### Finding the biaxial strain in the (001) plane that gives SrCaSi (Pnma) the minimum direct gap we want

The question was at which biaxial strain in the (001) plane the minimum direct gap of SrCaSi (Pnma) reaches 0.74 eV, within 0.01 eV. I answered it with r2SCAN calculations in VASP. Runs are possible at -1, 0, +1 and +2 % and at no setting in between.

The first run, at 0 %, gave 0.70 eV. It came out too low. To find out which way to go, I ran +1 % as well and got 0.74 eV. That was close enough, so the search ended after two runs.